**A target maximum zone-centre phonon frequency without LO shift among crystals of space group I4mm**

Which of 11 crystals of space group I4mm has a maximum zone-centre phonon frequency without LO shift of 587.2 cm⁻¹? A deviation of up to 10.0 cm⁻¹ is accepted. The maximum zone-centre phonon frequency without LO shift is computed with PBEsol in Quantum ESPRESSO, for one crystal after another. For each candidate, the volume per atom is already known from earlier calculations. The table shows these values.

```
candidate  volume per atom (Å³)
CaLaAlO4                 11.959
LaAlPbO4                 12.796
Sc3AlInN5                10.983
BaSrTi2O6                12.285
Hg2IBr                   32.108
ScBiTeO2                 17.836
SrLaAlO4                 12.518
HfTiPb2O6                13.152
BaLaAlO4                 13.425
CdIrSi3                  16.204
YScInN3                  12.748
```

For crystals of space group I4mm, earlier results show a trend. Where the volume per atom is larger, the maximum zone-centre phonon frequency without LO shift is mostly lower. The choice of candidates follows this trend.

1. The first calculation is for LaAlPbO4. The maximum zone-centre phonon frequency without LO shift is 639.4 cm⁻¹.
2. Since the value is too high, the next crystal needs a larger volume per atom. BaLaAlO4 has a volume per atom of 13.425 Å³. Its calculated value is 589.9 cm⁻¹.

This is the crystal the search was looking for. It was found after two runs.